**Crystals with the wurtzite structure: screening by volume per atom**

Among 11 crystals with the wurtzite structure, the one with a volume per atom of 30.6 Å³, within 0.9 Å³, is sought. Candidates are calculated one after another with SevenNet-l3i5, using SevenNet.

Known values of the mean atomic mass for all candidates are given in the table.

```
candidate  mean atomic mass (u)
BP                        20.89
SiPb                     117.64
CdSe                      95.69
HgTe                     164.09
AlP                       28.98
AlSb                      74.37
AlN                       20.49
AlAs                      50.95
GePb                     139.91
ZnSe                      72.18
CuF                       41.27
```

The choice was guided by a trend found in earlier results for crystals with the wurtzite structure: where the mean atomic mass is higher, the volume per atom is mostly larger as well.

The first candidate is SiPb, with a calculated volume per atom of 32.1 Å³. This result is too high, so a crystal with a lower mean atomic mass is taken next: CdSe, with 95.69 u. It gives 30.0 Å³. As the result lies within the tolerance, the search ended with this crystal.